The goal is an electron affinity of 6.7 eV, within 0.1 eV, among 13 films with (001) faces that contain oxygen. Each candidate is calculated in turn, using PBEsol in VASP. Known values of the band gap, taken from earlier calculations, are given for all candidates in the table.

| candidate | crystal structure | film | band gap (eV) |
|---|---|---|---|
| SnO2(001) | Pa-3 | 10.2 Å | 0.678 |
| TaNO(001) | P2_1/c | 5.1 Å | 1.919 |
| Sb2O3(001) | Pccn | 10.8 Å | 1.875 |
| Al2Ge2O7(001) | C2/c | 13.7 Å | 3.380 |
| LaLuO3(001) | Pnma | 11.6 Å | 3.037 |
| Mg5Zn2O7(001) | C2/m | 13.2 Å | 2.002 |
| NbNO(001) | P2_1/c | 10.2 Å | 1.568 |
| YNbO4(001) | P2_1 | 5.3 Å | 2.377 |
| BiVO4(001) | I4_1/a | 5.8 Å | 2.632 |
| Zn3W3S4O8(001) | – | 7 Å, S at the surface | 1.851 |
| BaO2(001) | I4/mmm | 10.3 Å | 2.158 |
| RbSO2F(001) | P2_1/m | 13.6 Å | 4.030 |
| BaLaScHfO6(001) | – | 9 Å, Sc at the surface | 3.638 |

For films with (001) faces that contain oxygen, earlier results mostly pair a larger band gap with a smaller electron affinity. Candidates are picked with this in mind.

1. A first run on YNbO4(001) yields 1.2 eV.
2. Below target, so we choose a smaller band gap. SnO2(001) (0.678 eV) gives 6.7 eV.

That matches the target of 6.7 eV, and the search among crystals stops here.